Which of 16 crystals that contain cobalt has a volume per atom of 17.18 Å³, within a tolerance of 0.30 Å³? To answer this, the volume per atom of individual candidates is calculated in turn with PBE in CP2K.

Values of the mean atomic mass, available beforehand for every candidate, are collected in the table below.

| candidate | mean atomic mass (u) |
|---|---|
| CoPtIr2Si4 (Pm) | 93.8 |
| CoRu2Si6 (Immm) | 47.7 |
| CoNi2IrSi4 (P2_1/m) | 60.1 |
| Co2Ni3Si10 (I4/mmm) | 38.3 |
| LiCoO2 (R-3m) | 24.5 |
| CoNiSiGe (Pmm2) | 54.6 |
| CoNi3Si8 (Pm-3m) | 38.3 |
| Zr4In2FeCo2Ni (Amm2) | 82.7 |
| TaCoRhRu (Pmmm) | 111.0 |
| VCo2PtSi2 (P2_1/m) | 70.0 |
| In3CoAg2Sn2 (Pm) | 107.1 |
| CoNiPt6Si8 (Cm) | 94.5 |
| Co4NiSi10 (I4/mmm) | 38.4 |
| CoSi (CsCl type) | 43.5 |
| Al2CoNi (P4/mmm) | 42.9 |
| CoNiRu6Si4 (Pm) | 69.7 |

For crystals that contain cobalt, previous results suggest that the mean atomic mass and the volume per atom tend to rise together: those with a higher mean atomic mass mostly have a larger volume per atom. This serves as a guide in the present search.

The calculation for CoRu2Si6, taken first, gives 14.15 Å³. The result is below the target, which points to a crystal with a higher mean atomic mass. For CoNiRu6Si4, with a mean atomic mass of 69.7 u, the value obtained is 12.83 Å³. The result for CoNiRu6Si4 moved away from the target, contrary to the rule of thumb, which shows that the mean atomic mass is not the only factor. Since the result falls short of the target, the next candidate is chosen with a higher mean atomic mass. This is In3CoAg2Sn2, with a mean atomic mass of 107.1 u, and its calculation yields 22.63 Å³. The straight line defined by the last two results reaches the target at a mean atomic mass of approximately 86.3 u. The next calculation is therefore made for Zr4In2FeCo2Ni, whose mean atomic mass of 82.7 u is closest, and gives 17.18 Å³. This crystal is therefore the one that was sought, and the search ends after four runs.